At which strain along [010] under uniaxial stress does SiGe4C5 (Cm) reach a volume per atom of 11.896 Å³, within 0.005 Å³? This is answered with r2SCAN calculations in VASP. Only the settings 0, +0.5, +1 and +1.5 % are available for calculation.

A first calculation at 0 % gives 11.828 Å³.

The search has so far given a value that is too low. We used the fact that stretching a crystal usually gives it more volume to choose the next setting. That setting is +1 %. The result is 11.898 Å³.

This result matches the target of 11.896 Å³ within the tolerance. The search ends here, after two runs.